**Adjusting number of layers to reach a target electron affinity in CdH2O2 (P-3m1)**

We want the number of layers at which CdH2O2 (P-3m1) has an electron affinity of 2.373 eV, with a tolerance of 0.020 eV. Each run is a PBE+D3(BJ) calculation in VASP. The available settings are 1, 2, 3 and 4 layers. Values between them cannot be run.

We start at 4 layers. The result is 2.499 eV.

The result of the first run, made at the edge of the range of settings, was above the target. This leaves settings on one side only. Of these, 3 layers is run next, with the result 2.458 eV.

The result moved toward the target but did not reach it. So we go further, to 2 layers, and get 2.380 eV.

This is within the tolerance, so the search ends.